Let's find which strain along [1-100] under uniaxial stress brings the transverse strain of MgZnSe2 (P3m1) to -0.15 %, within 0.03 %. The calculations use MACE-MPA-0 in MACE. Runs exist for -1, -0.5, +0.5 and +1 %. Those are the only settings we can pick from.

At +1 %, the first calculation comes out at -0.31 %. The value so far is too low. We know that a crystal that is stretched in one direction usually shrinks across it, so the next setting should lie on the side that corrects this. That points to -0.5 %, which gives 0.16 %.

A linear estimate from the last two points puts the target near +0.49 %. So we go to +0.5 %, the closest available setting, and get -0.16 %. Since this is within the tolerance of the target value, there is no need for another run.